# Finding the strain along [111] under uniaxial stress that gives PbTe (rock salt) a chosen mean nearest-neighbour distance

For PbTe (rock salt), we look for the strain along [111] under uniaxial stress at which the mean nearest-neighbour distance equals 3.2240 Å within 0.0006 Å. Each run uses SG4 in VASP 6.6.1. The calculations cover only the settings 0, +1.2, +2.4 and +3.6 %.

The search opens with a run at 0 %. It yields 3.2117 Å.

The value so far is too low. Since stretching a crystal usually moves its atoms apart, the next run moves to +1.2 %, which gives 3.2155 Å.

From a linear estimate through the last two points, the target lies at about +3.9 %. At +3.6 %, the closest available setting, the calculation gives 3.2242 Å.

This meets the target 3.2240 Å within the tolerance and ends the search after three runs.

For reference, the next table gathers all of these runs in the sequence in which they were performed.

| strain (%) | mean nearest-neighbour distance (Å) |
|---|---|
| 0 | 3.2117 |
| 1.2 | 3.2155 |
| 3.6 | 3.2242 |